Biaxial strain in the (110) plane as a handle on the volume per atom of Cs2SiCl2F4 (I4/mmm)

I looked for the biaxial strain in the (110) plane that brings the volume per atom of Cs2SiCl2F4 (I4/mmm) to 22.276 Å³, within 0.030 Å³, using PBEsol in VASP. Only -1, -0.5, 0, +0.5 and +1 % are available as settings for the runs, so intermediate values can't be checked directly.

The first run, at 0 %, gives 22.399 Å³. The value so far is too high. Since stretching a crystal usually gives it more volume, the next setting to try is -1 %, which gave 22.124 Å³. From the last two runs, a linear estimate gives about -0.45 %. The next run is at -0.5 %, the closest setting available, and it gives 22.262 Å³. Good enough, as it's inside the tolerance, and the search ends there.